**Adjusting the lattice parameter c of Li3SeS2 (P4/mmm) by pressure**

For Li3SeS2 (P4/mmm), the task is to locate the pressure that gives a lattice parameter c of 10.017 Å, with a tolerance of 0.030 Å. The runs are done with PBEsol in CP2K 2026.2. Runs exist for 0, 5, 10, 15 and 20 GPa and for no other settings, so the question has to be answered on this grid.

We start at 0 GPa and obtain 10.918 Å. As pressure usually shortens the lattice parameters, and the present value is too high, the search moves towards 10 GPa. With this setting we obtain 10.302 Å. The linear estimate from the last two runs is about 14.6 GPa. The nearest available setting is 15 GPa, and there the value is 10.095 Å. We continue in the same direction to 20 GPa, since the last step did not go far enough, and obtain 9.923 Å. The search therefore ends without a setting that reaches the target within the tolerance. The results for 15 GPa and 20 GPa, which sit next to each other in the range, bracket the target of 10.017 Å, but both lie outside the tolerance. The best we can report is 15 GPa, with 10.095 Å, and a linear interpolation places the target at roughly 17.3 GPa.